### Searching crystals of space group I4/mmm that contain scandium for a wanted density of states near the Fermi level

Using PBEsol in Quantum ESPRESSO, I compute the density of states near the Fermi level of one candidate after another among 8 crystals of space group I4/mmm that contain scandium until one is at 0.95 states/eV per atom to within 0.02 states/eV per atom. The volume per atom for every candidate is known from previous runs. Here they are:

```
candidate  volume per atom (Å³)
ScAg2                      18.0
ScAu2                      17.8
YSc4N5                     11.8
ScCu2                      14.5
Sc3Pb                      22.8
Sc2BC2                     11.5
CsSc2P2                    29.4
Li2Sc                      19.9
```

Previous results for crystals of space group I4/mmm that contain scandium link a larger volume per atom with a higher density of states near the Fermi level in most cases, and I choose the next candidate with that in mind.

1. For ScAg2, the first candidate, the result is 0.40 states/eV per atom.
2. The result is below the target, so I picked Sc3Pb, with a larger volume per atom of 22.8 Å³. Result: 1.41 states/eV per atom.
3. The last two results point, along a straight line, to a volume per atom near 20.6 Å³. I ran Li2Sc, whose volume per atom is 19.9 Å³, and got 0.95 states/eV per atom.

Close enough to 0.95 states/eV per atom. This is the one.